Calculations with LDA in GPAW 26.7.0, done one candidate at a time, were used to find which of 12 crystals of space group P6_222 has a mean nearest-neighbour distance of 1.620 Å, within 0.040 Å. The mean atomic mass of each candidate is already known:

| candidate | mean atomic mass (u) |
|---|---|
| GeO2 | 34.88 |
| SnO2 | 50.24 |
| CO2 | 14.67 |
| WAs2 | 111.23 |
| BeF2 | 15.67 |
| Al2W | 79.27 |
| TaSi2 | 79.04 |
| WGe2 | 109.70 |
| SiO2 | 20.03 |
| CrSi2 | 36.06 |
| MoSi2 | 50.71 |
| SiS2 | 30.74 |

Previous results for crystals of space group P6_222 say that a higher mean atomic mass mostly means a larger mean nearest-neighbour distance, at least within this group. The search relies on that. The calculated mean nearest-neighbour distance of WAs2, the first candidate, is 2.682 Å. Above target, so the next candidate has a lower mean atomic mass: GeO2 at 34.88 u. It gives 1.739 Å. Linear estimate from the last two points: mean atomic mass about 25.25 u. Nearest candidate left: SiO2 at 20.03 u. Result: 1.614 Å. SiO2 is on target at 1.614 Å. That took three runs.